The question addressed was which of 11 crystals that contain oxygen would have a minimum direct gap of 6.116 eV with a tolerance of 0.100 eV. Calculations with WC in ABINIT were performed on one candidate at a time.

The table below gives the mean nearest-neighbour distance of every candidate, as known from previous calculations.

| candidate | structure | mean nearest-neighbour distance (Å) |
|---|---|---|
| SnO2 | Fd-3m | 1.92 |
| TiGeO4 | F-43m | 1.75 |
| BaTiO3 | Amm2 | 2.07 |
| ZnO | rock salt | 2.13 |
| ZrO2 | I4_1/amd | 2.07 |
| LiO | P4_2/mnm | 1.71 |
| SnO2 | P3_221 | 1.95 |
| KSrCO3F | P-6m2 | 1.83 |
| SiO2 | P3_121 | 1.61 |
| TiSnO3 | cubic perovskite | 2.11 |
| BaTiO3 | cubic perovskite | 2.16 |

For crystals that contain oxygen, previous results indicated that the mean nearest-neighbour distance and the minimum direct gap mostly moved in opposite directions, those with a larger mean nearest-neighbour distance having a smaller minimum direct gap. This informed the selection. BaTiO3 (cubic perovskite) was calculated first, and its minimum direct gap was found to be 1.869 eV. To raise the result, a candidate with a smaller mean nearest-neighbour distance was selected, namely SiO2 (1.61 Å). It gave 6.117 eV. With this result the search was complete, as the crystal met the target.